## The formation energy of crystals that contain rhenium and the search for a prescribed value

The following question is considered: which of 13 crystals that contain rhenium has a formation energy of -0.498 eV/atom, within 0.030 eV/atom? The formation energy is obtained with PBE+D3(BJ) in the unnamed plane-wave code, one candidate after another. For each candidate, the mean nearest-neighbour distance has already been calculated. The values are given below.

| candidate | mean nearest-neighbour distance (Å) |
|---|---|
| HfReSe2S2 (P3m1) | 2.51 |
| ReTeS (P-6m2) | 2.55 |
| ReWSe4 (Cm) | 2.51 |
| NbRe3Se2S6 (P3m1) | 2.43 |
| ReMo3Se2S6 (P-6m2) | 2.42 |
| ReSeS (P-6m2) | 2.47 |
| ReMoS4 (Pmmn) | 2.38 |
| ReMoP2Cl2 (P-6m2) | 2.50 |
| NbReMoS6 (Cm) | 2.40 |
| TiReW2S8 (Pmm2) | 2.39 |
| TaReW2S8 (P-6m2) | 2.42 |
| ReMoSe4 (Cm) | 2.51 |
| ReWSe2S2 (P3m1) | 2.44 |

Earlier results for crystals that contain rhenium show that those with a larger mean nearest-neighbour distance mostly have a higher formation energy. This is used to guide the choice of candidates.

As the first candidate, ReMoS4 is taken. Its formation energy comes out as -0.724 eV/atom. The value is too low. The next candidate is therefore ReMo3Se2S6, whose mean nearest-neighbour distance is larger, at 2.42 Å, and for which -0.768 eV/atom is obtained. The result for ReMo3Se2S6 moved away from the target, contrary to the rule of thumb, so the mean nearest-neighbour distance evidently does not account for everything. The search is continued. To raise the result, a crystal with a larger mean nearest-neighbour distance is required, and ReSeS, with 2.47 Å, is selected. It gives -0.246 eV/atom. A straight line through the last two points meets the target at a mean nearest-neighbour distance of about 2.45 Å. The candidate nearest to this among those left is ReWSe2S2 (2.44 Å), which gives -0.500 eV/atom. With this, the crystal that was sought has been found.